Task: among 15 crystals that contain oxygen, identify one whose volume per atom is 27.5 Å³ to within 0.5 Å³. The volume per atom is obtained with MACE-MPA-0 calculations in MACE 0.3.16, one crystal at a time.

The candidates are listed below with their mean atomic mass, which is known beforehand.

```
candidate,structure,mean atomic mass (u)
CaZr3Pb2O9,Amm2,58.14
HfTi2GeO8,C222,39.57
MgZnGeO4,C2/m,32.33
Zr2NbSiO8,Cmmm,35.95
Ba2ZrTaO6,P4/mmm,64.28
ScRuBi2O6,P4/mmm,66.00
LiGaO2,P3m1,27.17
RbCa2Nb3O10,P4/mmm,37.77
Sn3Se2O4,C2,64.23
Y2Te2O,P-6m2,89.80
BaZr2SnO6,Pmm2,53.45
SrCdAg4O4,C2,69.55
Li2Pd3SO8,R-3m,35.23
TaNbO5,I4mm,50.55
Zn2CdCu2O5,R3m,45.03
```

In earlier results for crystals that contain oxygen, the mean atomic mass and volume per atom mostly rise together, a higher mean atomic mass going with a larger volume per atom. This shapes the choice. First, LiGaO2: 11.2 Å³. Too low, so Y2Te2O is tried next, with its higher mean atomic mass of 89.80 u. Result: 27.8 Å³. That is close enough to the target, so this crystal is the answer.